### BiSbS3 (single layer): band gap against biaxial strain in its plane

Question: at which biaxial strain in its plane does the band gap of BiSbS3 (single layer) reach 1.265 eV, within 0.010 eV? Calculations with HSE06@PBE in GPAW answer it. Before these calculations, the crystal structures had been relaxed with PBE. Runs are possible only at -1.6, -0.8, 0, +0.8 and +1.6 %.

First run at -1.6 %: 1.542 eV. Because the first run already sits at the end of the available range and its result is too high, the search continues on the one remaining side with 0 %, which yields 1.396 eV. The linear estimate from the last two runs is about +1.44 %, so the next run is at +1.6 %, the nearest setting: 1.259 eV. With this result inside the tolerance, the search is complete.

In order of execution, the runs described above were:

```
strain (%)  band gap (eV)
-1.6                1.542
0                   1.396
1.6                 1.259
```